Strain along [010] under uniaxial stress as a handle on the transverse strain of BaSrHf2O6 (P4/mmm)

The question is at which strain along [010] under uniaxial stress the transverse strain of BaSrHf2O6 (P4/mmm) reaches −0.40 %, within 0.05 %. I answered it with SevenNet-0 calculations in SevenNet 0.13.0. Runs are limited to -2, -1, +1 and +2 %, and no other settings are available.

At +2 %, the first calculation comes out at −0.51 %. The current value is too low, and a crystal that is stretched in one direction usually shrinks across it. That makes −1 % the sensible next step. It gave 0.27 %. With the target bracketed by −1 % and +2 %, the next setting is +1 %, between them. That gives −0.26 %. So the search ends without a match. The results for +1 % and +2 % bracket −0.40 %, but both are outside the tolerance. The nearest is +2 % at −0.51 %, and a linear interpolation suggests the target would be reached at about +1.6 %.